# Screening crystals that contain copper by formation energy

Target: a formation energy of −0.2049 eV/atom, give or take 0.0200 eV/atom. Candidates: 9 crystals that contain copper. Method: PBEsol+D3(BJ) in SIESTA, one crystal per run.

Each candidate with its mean atomic mass, which we already have:

```
candidate             mean atomic mass (u)
CdCu2SnSe4 (I-4)                      84.3
GaCuSe2 (I-42d)                       72.8
GaCuS2 (I-42d)                        49.3
CdCu2SnS4 (I-42m)                     60.8
CsCu3S2 (C2/m)                        64.6
LiCuS (half-Heusler)                  34.2
Cu2HgSnSe4 (I-4)                      95.3
Cu3AsS4 (Pmn2_1)                      49.2
Cu2ZnSnSe4 (I-4)                      78.4
```

Earlier results on crystals that contain copper link the two properties. Where the mean atomic mass is higher, the formation energy is mostly higher as well, and this guides which candidate to try.

We start with CdCu2SnS4, which gives −0.5234 eV/atom. The result is below the target, so we move to a higher mean atomic mass. CdCu2SnSe4 has 84.3 u and gives −0.1938 eV/atom. This is the crystal that was sought, with a value matching −0.2049 eV/atom.